What biaxial strain in the (100) plane puts the volume per atom of ZrTiSe4 (P2/m) at 22.39 Å³? Within 0.05 Å³ is good enough. We try settings one by one with PBE+D3(BJ) in VASP. We can't pick any setting we like. We can run at -1.5, -0.75, 0, +0.75 and +1.5 %, and only there.

Let's begin at +1.5 %. We get 22.87 Å³. Our value is too high. Because stretching a crystal usually gives it more volume, the next step is 0 %. It gives 22.37 Å³. That is close enough to 22.39 Å³. The search is done after two runs. Interpolating between runs, exactly 22.39 Å³ would come at roughly +0.060 %.